### A crystal with a chosen band gap from among crystals of three elements

Among 11 crystals of three elements, we look for one whose band gap comes to 1.3 eV within 0.1 eV, calculating the band gap with WC in FLEUR for one candidate after another. It should be said that the structures were not relaxed in these calculations but had been relaxed beforehand with HSE06. Each candidate's mean atomic mass is known beforehand, as the following table shows.

| candidate | mean atomic mass (u) |
|---|---|
| MgCdSe2 (P-4m2) | 73.7 |
| SnSiO4 (P6_3) | 35.1 |
| Al2GeSe (I-42d) | 51.4 |
| HgPbTe2 (P-4m2) | 165.7 |
| SnPb5Te6 (C2/m) | 160.0 |
| LiNbO3 (P4mm) | 29.6 |
| ZnSnAs2 (I-42d) | 83.5 |
| ScBN2 (R3m) | 20.9 |
| AlCuTe2 (I-42d) | 86.4 |
| ScCuS2 (I-42d) | 43.2 |
| AlCuS2 (P6_3/mmc) | 38.7 |

Earlier results for crystals of three elements show that those with a higher mean atomic mass mostly have a smaller band gap. This guides the choice among the candidates.

For the first candidate, ScCuS2, the band gap is found to be 1.1 eV. To raise the result, a crystal with a lower mean atomic mass is chosen, namely SnSiO4 at 35.1 u, and it yields 3.2 eV. This is too high, so a crystal with a higher mean atomic mass comes next: AlCuS2, whose mean atomic mass is 38.7 u. It gives 1.4 eV. At 1.4 eV, the result for AlCuS2 falls within the tolerance, and no further candidates need to be calculated.